To find which of 10 crystals that contain tantalum came to a longitudinal speed of sound of 4.7 km/s, within 0.1 km/s, candidates were calculated singly in MACE with MACE-MPA-0.

The following table lists the volume per atom of every candidate, as obtained in earlier calculations.

```
candidate    structure  volume per atom (Å³)
Sc2TaNbO8         Immm                 12.24
TaNbW             Amm2                 17.50
Ta3Nb4VC5N3         Cm                 11.21
Cs2TaNbO6        Fm-3m                 14.44
TaMnP2           P-3m1                 14.02
TiTaMo2           P2/m                 16.39
Lu2TaNbO8           C2                 12.07
TaS             I4_1md                 15.21
Ba2TaAsO6       P4/mmm                 14.64
TaSi3Ge2C2          Cm                 14.26
```

Earlier results for crystals that contain tantalum showed that those with a larger volume per atom mostly had a lower longitudinal speed of sound, and this guided the choice of candidates.

The search began with Lu2TaNbO8, which gave 5.4 km/s.

Too high. The search moved to a larger volume per atom and chose TaMnP2, at 14.02 Å³, which gave 5.5 km/s.

The value for TaMnP2 ran against the rule of thumb. The volume per atom was therefore not the only factor. A candidate with a larger volume per atom was needed because the result was too high. TiTaMo2, with 16.39 Å³, gave 5.3 km/s.

The value lay above the target, so TaNbW, with a larger volume per atom (17.50 Å³), followed. It gave 4.7 km/s.

The search ended here, since this was the crystal that had been sought.